## How the biaxial strain in the (110) plane can bring SrF2 (fluorite) to a wanted density

At which biaxial strain in the (110) plane does the density of SrF2 (fluorite) come to 4.407 g/cm³, within 0.008 g/cm³? This question is answered here with PBEsol calculations in VASP. Only the settings -1.5, -0.75, 0, +0.75 and +1.5 % were available for the runs.

At 0 %, the first calculation gives 4.349 g/cm³.
It is known that stretching a crystal usually lowers its density. As the current value was too low, this pointed towards -0.75 %, and that run returned 4.386 g/cm³.
The last two runs give a straight line that meets the target at roughly -1.18 %, and the run at the closest available setting, -1.5 %, gives 4.425 g/cm³.
Neither -1.5 % nor -0.75 % meets the tolerance, although the target of 4.407 g/cm³ lies between their results and the two settings are neighbours. The closest result is 4.425 g/cm³, from -1.5 %. Drawing a straight line between both results gives about -1.15 % for the target.

The table below lists all of the runs described above, in the order in which they were carried out.

| strain (%) | density (g/cm³) |
|---|---|
| 0 | 4.349 |
| -0.75 | 4.386 |
| -1.5 | 4.425 |